Tuning the minimum optical phonon frequency of YPtSb (half-Heusler) by biaxial strain in the (001) plane

This search aimed to find the biaxial strain in the (001) plane that brings the minimum optical phonon frequency of YPtSb (half-Heusler) to 129.3 cm⁻¹, within 0.3 cm⁻¹. All runs used r2SCAN+SOC in the unnamed code. Runs were only possible at -2, -1, 0, +1 and +2 %.

The search began at 0 %. The result was 126.4 cm⁻¹. The value fell short of the target. To find the direction, we added a run at +2 % and obtained 115.5 cm⁻¹. From a linear estimate through the last two runs, the target lay at about −0.5 %. We ran the nearest available setting, −1 %, and got 128.7 cm⁻¹. This moved toward the target without reaching it, so we continued to −2 %. The result was 130.3 cm⁻¹. We found no setting that hit 129.3 cm⁻¹ within the tolerance. The neighbouring settings −2 % and −1 % fell on either side of it, and the closer result came from −1 %, at 128.7 cm⁻¹. A straight line through both results crossed the target near −1.4 %.